Matching a required mean nearest-neighbour distance among crystals that contain tungsten

The search covers 15 crystals that contain tungsten for a mean nearest-neighbour distance of 2.50 Å ± 0.04 Å. Each candidate is calculated separately with PBEsol in CP2K.

The table gives the known mean atomic mass of every candidate.

```
candidate,mean atomic mass (u)
HfW (CsCl type),181.17
ZrW2N3 (I4/mmm),83.49
NbCr2WN2 (P4/nmm),68.13
Ba2ZnWSe6 (Fm-3m),99.77
ZrW3Si8 (Amm2),72.29
W2MoS9 (Cmmm),62.68
Sr2CuWO6 (I4/m),51.86
Hf2WSnS8 (C2/m),76.33
HfW2 (cubic Laves),182.06
CoWSi (P3_112),90.29
WN (wurtzite),98.92
WN (Cm),98.92
W3SeO12 (Pmmm),51.40
Nb2WSnS8 (C2/m),62.07
Hf2WMoO10 (Pm),56.91
```

Earlier results for crystals that contain tungsten show that those with a higher mean atomic mass mostly have a larger mean nearest-neighbour distance. This guides the choice of the next candidate.

Candidate one, W3SeO12, yields 1.85 Å. The value is too low. Ba2ZnWSe6, whose mean atomic mass is higher at 99.77 u, gives 2.73 Å. Estimating linearly, the target corresponds to a mean atomic mass of about 87.13 u. CoWSi, at 90.29 u, is run next and gives 2.47 Å. That meets the target within the tolerance. This crystal is the one sought, and the search ends here.